Among 9 single layers, a crystal is sought whose ionisation energy is 5.12 eV ± 0.06 eV. Candidates are calculated one by one with PBEsol in SIESTA. The band gap of each candidate is known from earlier calculations and is listed below.

| candidate | band gap (eV) |
|---|---|
| NbS2Br2 | 1.47 |
| SbAsTe2Se | 0.72 |
| LiAlI4 | 1.53 |
| PdS2 | 1.28 |
| Mg4IBr7 | 4.62 |
| HfSnS4 | 0.22 |
| SnPbBr4 | 2.24 |
| ScSbI6 | 2.21 |
| GeBiSbTe3Se | 0.79 |

Rule from earlier results, limited to single layers: a larger band gap mostly goes with a higher ionisation energy. This rule guides the choice. Calculation begins with SbAsTe2Se, which gives 4.95 eV. Too low. Next: PdS2, with a larger band gap (1.28 eV). Result: 5.60 eV. From a straight line through the two latest results, the band gap sought is about 0.87 eV, so GeBiSbTe3Se, whose band gap of 0.79 eV is nearest among those remaining, is calculated next. It gives 5.13 eV. The tolerance is met, and this crystal is the one looked for. The search took three runs.